The maximum zone-centre phonon frequency without LO shift of 9 crystals of space group Pmn2_1 is calculated one by one with PET-OMAD-S in UPET until one comes to 357.11 cm⁻¹ within 10.00 cm⁻¹. The following values of mean nearest-neighbour distance come from earlier calculations on the candidates.

<table>
<tr><th>candidate</th><th>mean nearest-neighbour distance (Å)</th></tr>
<tr><td>GaHO2</td><td>1.3803</td></tr>
<tr><td>PdPtSi2</td><td>2.4230</td></tr>
<tr><td>Ge3C</td><td>2.0185</td></tr>
<tr><td>CuAg2Pb</td><td>2.7785</td></tr>
<tr><td>Ga2AsP</td><td>2.3758</td></tr>
<tr><td>PtIrSi2</td><td>2.4007</td></tr>
<tr><td>LiCuI2</td><td>2.6185</td></tr>
<tr><td>LiCuCl2</td><td>2.2979</td></tr>
<tr><td>LiCuBr2</td><td>2.4391</td></tr>
</table>

The candidates are crystals of space group Pmn2_1. Earlier results for crystals of space group Pmn2_1 indicate that a larger mean nearest-neighbour distance mostly comes with a lower maximum zone-centre phonon frequency without LO shift, and this guides which candidate is tried.

GaHO2 comes first and gives 2186.29 cm⁻¹.

The next candidate, LiCuI2, has a larger mean nearest-neighbour distance of 2.6185 Å and gives 307.85 cm⁻¹.

A straight line through the last two results puts the target at a mean nearest-neighbour distance of about 2.5860 Å. LiCuBr2 comes nearest among those left (2.4391 Å) and gives 334.29 cm⁻¹.

A linear estimate through the last two points gives a mean nearest-neighbour distance of about 2.2843 Å, so LiCuCl2, at 2.2979 Å, is next. It yields 366.87 cm⁻¹.

With this result the crystal meets the target of 357.11 cm⁻¹, after four runs in all.